Among 10 films that contain silicon, we look for one whose electron affinity comes to 3.21 eV within 0.07 eV, calculating the electron affinity with HSE06@PBE in GPAW 26.7.0 for one candidate after another. The geometries on which these values rest were obtained earlier by relaxation with PBEsol. As a starting point, the following table lists the band gap for each candidate, as known from earlier calculations.

\begin{tabular}{lrrr}
\hline
candidate & crystal structure & film & band gap (eV) \\
\hline
SiC(110) & zinc blende & 6.2 Å, H-capped & 3.4 \\
ZnSiCS(11-20) & – & 8 Å, S at the surface & 1.6 \\
Si2As2O(010) & Cmc2\_1 & 12.6 Å & 1.1 \\
ZrSiC2(11-20) & P6\_3mc & 6.7 Å & 1.6 \\
SiGeSn2O8(100) & Cmm2 & 9.6 Å & 2.6 \\
Si2Ge(11-20) & P3m1 & 7.8 Å, H-capped & 1.9 \\
Y2Si2O7(010) & P2\_1/c & 10.8 Å & 5.9 \\
Zr3Si3H2N6F4(010) & – & 7 Å, H at the surface & 4.0 \\
Si3Ge(11-20) & R3m & 9.7 Å, H-capped & 1.6 \\
Si2N2O(010) & – & 8 Å, N at the surface & 4.5 \\
\hline
\end{tabular}

Earlier results for films that contain silicon show that those with a larger band gap mostly have a smaller electron affinity. This guides the choice among the candidates.

The first candidate is Si2As2O(010), whose electron affinity comes out as 4.18 eV. To bring the result down, a crystal with a larger band gap is chosen, namely Si2Ge(11-20) at 1.9 eV, and it yields 3.17 eV. With this value inside the tolerance, the crystal in question has been found.